**Finding the share of Te replaced by Se that gives MgZnTe2 (P3m1) a target volume per atom**

For MgZnTe2 (P3m1), I want the share of Te replaced by Se that puts the volume per atom at 24.323 Å³, within 0.300 Å³. The runs use PBEsol in ABINIT 10.8.3. Runs were possible only at 0, 16.7, 83.3 and 100 %, so the answer is limited to these settings.

The first run, at 0 %, gives 30.641 Å³. At the extreme setting used first, the computed value is too high. The remaining settings lie on a single side, and 83.3 % is taken next. It gives 25.217 Å³. The last two runs, joined by a straight line, point to about 97 %. I take 100 % as the nearest setting and obtain 24.259 Å³. That is close enough to the target of 24.323 Å³, and the search ends here.

Here is the complete set of runs, in the sequence in which I performed them.

| share replaced (%) | volume per atom (Å³) |
|---|---|
| 0 | 30.641 |
| 83.3 | 25.217 |
| 100 | 24.259 |